**Selecting from crystals that contain tungsten by maximum zone-centre phonon frequency without LO shift**

This search aims to identify, among 16 crystals that contain tungsten, one whose maximum zone-centre phonon frequency without LO shift equals 259 cm⁻¹ within 20 cm⁻¹. The maximum zone-centre phonon frequency without LO shift of each candidate is computed individually with PET-MAD-S 1.6 in UPET 0.3.1. The following table gives, for each candidate, the bulk modulus taken from earlier calculations.

```
candidate,structure,bulk modulus (GPa)
Nb3W2,Fmmm,150
Ta2WMo3,Amm2,186
TiRuWC,P-6m2,254
TiWSi4,Amm2,159
WMoN2,Pmm2,310
VW2N3,R32,329
Ti3Zn2W,P4/mmm,128
VWGe4,C2/m,156
WMoN2,Pnnm,327
Ta3W5,Im-3m,197
TaW3Si8,C2/m,188
TaAl6W,P4/mmm,137
WMoSiC,P3m1,261
Ba2CaWSe6,I4/m,51
NbW2Si6,C2/m,182
W2MoSi6,Fmmm,199
```

In earlier results for crystals that contain tungsten, the maximum zone-centre phonon frequencies without LO shift and bulk moduli mostly rise together: a higher bulk modulus goes with a higher maximum zone-centre phonon frequency without LO shift. The search draws on this.

Beginning with WMoSiC, the calculation yields a maximum zone-centre phonon frequency without LO shift of 643 cm⁻¹.

This is above the target, so a crystal with a lower bulk modulus is taken next. The choice is Ba2CaWSe6, whose bulk modulus is 51 GPa, and it gives 256 cm⁻¹.

This crystal is therefore the one sought, and the search ends here.